My aim is a crystal among 9 crystals that contain indium with a minimum direct gap of 0.82 eV, give or take 0.03 eV. I run WC calculations in FLEUR for one candidate after another. For the structures I used geometries previously relaxed with PBE+D3(BJ). The candidates are listed below with their known values of mean atomic mass.

```
candidate  structure  mean atomic mass (u)
InS         P6_3/mmc                 73.44
GaInSeS          R3m                 73.89
GaIn3Se3S       P3m1                 85.39
In4Se3S         P3m1                 91.03
InSe             R3m                 96.90
InSe           P-6m2                 96.90
GaInS2        P6_3mc                 62.17
Ga3InSe3S       P3m1                 74.12
InAgCl4         C2/m                 60.75
```

I used a trend from earlier results for crystals that contain indium. Those with a higher mean atomic mass mostly have a smaller minimum direct gap.

First I calculated Ga3InSe3S, and the minimum direct gap is 0.59 eV. The value is too low. So the next pick is GaInS2, whose mean atomic mass is lower, at 62.17 u. It gives 0.86 eV. The value is above the target. I therefore chose InS, with its higher mean atomic mass of 73.44 u, and got 0.67 eV. After three runs, I have not found the crystal I was looking for. From the results so far and the rule behind the search, it should have a mean atomic mass between 62.17 u and 73.44 u, but none of the candidates I have not yet tried falls in that range. The closest result was that of GaInS2, at 0.86 eV.